At which pressure does the density of Ge2Sn2SeS3 (Pm) reach 5.288 g/cm³, within 0.040 g/cm³? This is answered by calculations with PBEsol in VASP 6.6.1. For this question, the available settings are 0, 2, 4 and 6 GPa only.

Starting at 0 GPa, the calculation gives 5.196 g/cm³. The value so far is too low. Since pressure raises the density, the next setting is 2 GPa, which gives 5.414 g/cm³. The search ends without a match. Between the neighbouring settings 0 GPa and 2 GPa the result passes the target of 5.288 g/cm³, yet both results lie outside the tolerance. 0 GPa comes closest, at 5.196 g/cm³. Linear interpolation puts the target at about 0.8 GPa.